Using VASP 6.6.1 with PBEsol, we searched for the biaxial strain in the (0001) plane that brought the volume per atom of GaInSbP (R3m) to 27.51 Å³, within a tolerance of 0.06 Å³. Only the settings -1.5, -0.75, 0, +0.75 and +1.5 % were available for the calculations.

We started at 0 % and obtained 26.89 Å³. The value obtained so far was too low. Since stretching a crystal usually gives it more volume, the search moved to +0.75 %, which gave 27.19 Å³. A linear estimate based on the last two runs gave about +1.55 %, and the next calculation was made at the nearest setting, +1.5 %. It gave 27.50 Å³. The target of 27.51 Å³ was thus met within the tolerance, and no further runs were made.